Searching crystals that contain mercury for a given density

Which of these 14 crystals that contain mercury has a density of 7.648 g/cm³, within 0.100 g/cm³? We find out by calculating density for one candidate after another with SevenNet-l3i5+D3(BJ) in SevenNet.

What we do know up front is the mean atomic mass of every candidate:

| candidate | structure | mean atomic mass (u) |
|---|---|---|
| Zn2HgTe3 | P1 | 119.02 |
| HgPb2I6 | P3m1 | 152.93 |
| ZnHgSeS | R3m | 94.25 |
| HgIF | P-4m2 | 115.50 |
| Mg7HgSe2S6 | Cm | 45.06 |
| Zn2Cd5HgSe8 | P3m1 | 95.32 |
| CdHgS2 | P3m1 | 94.28 |
| Mg3Zn3Hg4Te6S4 | Pm | 98.26 |
| Hg3Sb2S2Cl8 | C2/m | 79.53 |
| Mg5ZnHg4Te6S4 | Pm | 94.16 |
| HgBr | I4/mmm | 140.25 |
| CdHgS2 | P6_3mc | 94.28 |
| Hg7Se2S5 | I-4m2 | 123.03 |
| Cd3HgTe4 | P-43m | 131.03 |

Looking at earlier results for crystals that contain mercury, we see that a higher mean atomic mass usually comes with a higher density. That tells us where to look.

1. We start with Zn2Cd5HgSe8, and its density comes out at 5.787 g/cm³.
2. This is too low. A crystal with a higher mean atomic mass is next. This is HgBr, with a mean atomic mass of 140.25 u. It gives 7.582 g/cm³.

That's within the tolerance of the target, so we have found our crystal.